### Screening sheets that contain oxygen by electron affinity

Calculations with PBE in VASP are run on 11 sheets that contain oxygen, one after the other, until one has an electron affinity of 4.145 eV within 0.200 eV. Structures were taken from an earlier relaxation with PBEsol. For each candidate, the band gap from earlier calculations is shown in the table.

```
candidate  band gap (eV)
CrClO              0.783
Zn2In2O5           1.475
In2Cd2O5           0.975
ZnTeO4             2.083
CrBrO              0.585
AlClO              5.986
SbBrO              1.737
AlHO2              4.271
ZnSeO4             1.736
ZnWO4              3.595
W2MoO6             1.240
```

Earlier data on sheets that contain oxygen show a trend. A larger band gap mostly comes with a smaller electron affinity.

ZnTeO4 is calculated first. The electron affinity is 5.996 eV. The value is above the target, so we pick a larger band gap. ZnWO4 has 3.595 eV and gives 4.009 eV. This crystal matches the target. No further candidates are needed.